Screening crystals of space group I4/mmm by mean nearest-neighbour distance

I searched 10 crystals of space group I4/mmm for a mean nearest-neighbour distance of 2.7524 Å, with a tolerance of 0.0300 Å, calculating one candidate at a time with SevenNet-0 in SevenNet 0.13.0. Here are the candidates with their known mean atomic mass:

```
candidate   mean atomic mass (u)
La2MgO4                     52.3
Ag                         107.9
Ba2CuWO6                    61.8
Ca2ZnCl2O2                  35.5
La2P                       102.9
Ca3Ru2O7                    36.2
Au2Pd                      166.8
Sr2TiN2Cl2                  46.0
CaPd2Si2                    61.8
LaAu2Si2                   117.8
```

For crystals of space group I4/mmm, earlier results show that those with a higher mean atomic mass mostly have a larger mean nearest-neighbour distance, so I used that to guide the choice. I started with La2MgO4, which gives 2.1430 Å. That is too low. The next candidate has a higher mean atomic mass. It is LaAu2Si2, at 117.8 u, and it gives 2.6506 Å. To bring the value up, Au2Pd is chosen for its higher mean atomic mass (166.8 u). Result: 2.8556 Å. Going through my results again, the search rule says the crystal I want should have a mean atomic mass somewhere from 117.8 u to 166.8 u. I checked the candidates I haven't run yet, and none of them lands there. The closest value I have is 2.6506 Å, for LaAu2Si2, so I'll leave the search at that.